**Searching crystals of space group P3m1 for a target density of states near the Fermi level**

Among 11 crystals of space group P3m1, I search for a density of states near the Fermi level of 0.514 states/eV per atom within 0.020 states/eV per atom, using PBE in PySCF for one candidate after another. The geometries used here had been relaxed with PBEsol in advance.

For all candidates, the mean atomic mass is known in advance:

| candidate | mean atomic mass (u) |
|---|---|
| TaNbC | 95 |
| NbWC | 96 |
| TaAlC2 | 58 |
| TaGeSnC | 96 |
| TaNbGe | 115 |
| InB3AsN3 | 33 |
| Nb4WCN4 | 62 |
| GaBSbN | 54 |
| TaNbSi | 101 |
| Ta4WCN4 | 98 |
| TaNbN | 96 |

For crystals of space group P3m1, a higher mean atomic mass has mostly gone with a higher density of states near the Fermi level in earlier results, and this guided my choice.

Starting with InB3AsN3, I obtain a density of states near the Fermi level of 0.150 states/eV per atom. To bring the value up, I pick TaNbC, with a higher mean atomic mass (95 u), and get 0.284 states/eV per atom. Too low, so next comes TaNbGe with a higher mean atomic mass of 115 u, giving 0.515 states/eV per atom. This is the crystal I was looking for.